Which of 15 crystals that contain silicon has a minimum direct gap of 3.899 eV, within 0.100 eV? To answer this, the minimum direct gap was calculated one candidate at a time using LDA in FLEUR MaX-R8.1. Before these calculations, the structures of the crystals had been relaxed with a different method, PBEsol.

Since the mean atomic mass is already available for every candidate, it is given in the following table.

| candidate | structure | mean atomic mass (u) |
|---|---|---|
| Si3GeO8 | Pmmm | 23.74 |
| GeSiC2 | P6_3mc | 31.18 |
| SiO2 | P3_221 | 20.03 |
| SiGe | P3m1 | 50.36 |
| HfPtSi | half-Heusler | 133.89 |
| TiPtSi | half-Heusler | 90.34 |
| SiS2 | I-42d | 30.74 |
| SiGe | R3m | 50.36 |
| TiNiSi | half-Heusler | 44.88 |
| HfNiSi | half-Heusler | 88.42 |
| GeSiC2 | R3m | 31.18 |
| HfSiC2 | R3m | 57.65 |
| SnSiO4 | Cmmm | 35.13 |
| SiC | R3m | 20.05 |
| TiSiC2 | R3m | 24.99 |

Previous results for crystals that contain silicon reveal a tendency for a higher mean atomic mass to accompany a smaller minimum direct gap, and the candidates were chosen with this in mind. I started with SiGe (R3m), and its minimum direct gap comes out as 0.413 eV. The value is below the target, so the search moves to a candidate with a lower mean atomic mass. This is SiO2, whose mean atomic mass is 20.03 u, and it gives 5.871 eV. As this is too high, a crystal with a higher mean atomic mass was needed, so TiNiSi (mean atomic mass of 44.88 u) came next and gave 1.253 eV. A straight line through the last two results puts the target at a mean atomic mass of about 30.64 u. Of the remaining candidates, SiS2 comes closest with 30.74 u, and it gives 2.928 eV. From a linear estimate based on the last two results, the target lies at a mean atomic mass of about 22.54 u. I therefore chose Si3GeO8, the nearest remaining candidate with 23.74 u, which gives 3.865 eV. Since this result lies within the tolerance, this crystal is the one being looked for, and the search was complete after five runs.